Out of 11 crystals that contain hafnium we seek one whose volume per atom is 15.2 Å³ to within 0.3 Å³, computing the volume per atom for one candidate at a time with r2SCAN in VASP 6.6.1.

Known values of the mean atomic mass for the candidates are as follows.

```
candidate     structure  mean atomic mass (u)
Hf2NiPtGe2        P-4m2                 126.0
HfTiRu4Si4       P4/mmm                  74.3
Ba2HfGeO6        P4/mmm                  62.2
ZrHfTi2O8          Cmmm                  41.1
ZrHfNb2N4          Pmm2                  63.9
ZrHfO4             Pban                  55.6
HfTi5N6            C2/m                  41.8
Hf2TiSiO8          Cmm2                  46.7
HfSiGeSnO8        I-4m2                  43.8
HfCd2Cu4SnS8       Amm2                  64.5
Hf3W3C5              Cm                 104.3
```

For crystals that contain hafnium, earlier results suggest that the mean atomic mass and the volume per atom mostly rise together. Candidates with a higher mean atomic mass are therefore expected to have a larger volume per atom.

HfSiGeSnO8 is calculated first, and its volume per atom is 11.1 Å³.

Because the last result falls short of the target, HfTiRu4Si4 is taken next for its higher mean atomic mass of 74.3 u. Its result is 15.2 Å³.

This value satisfies the tolerance, and the search among the crystals stops with this one.